Which biaxial strain in the (001) plane brings the mean nearest-neighbour distance of Pb4Bi4Te5Se5 (Pm) to 3.038 Å, within 0.001 Å? Calculations with r2SCAN+rVV10, carried out in VASP 6.6.1, settle this. Calculations can be run only at the settings 0, +0.8, +1.6 and +2.4 %.

At +0.8 %, the calculation yields 3.027 Å. The value so far is too low. It is known that stretching a crystal usually moves its atoms apart. The next setting is therefore +2.4 %, on the side this points to. It gives 3.038 Å. This meets the target of 3.038 Å within the tolerance. The search stops after two runs.